This section finds the share of Te replaced by As that gives Mo4Te5Se3 (Cm) a distance to the site's neighbours of 2.5593 Å, within 0.0050 Å. All runs used rVV10 as implemented in the unnamed plane-wave code. Only 0, 5, 10 and 20 % are available as settings for the runs.

We started at 20 %. This gives 2.5474 Å.

Since the first run used an extreme setting and came out too low, the search could only continue in one direction. 10 % was next and gave 2.5627 Å.

The result is close enough to 2.5593 Å, so no further runs were needed.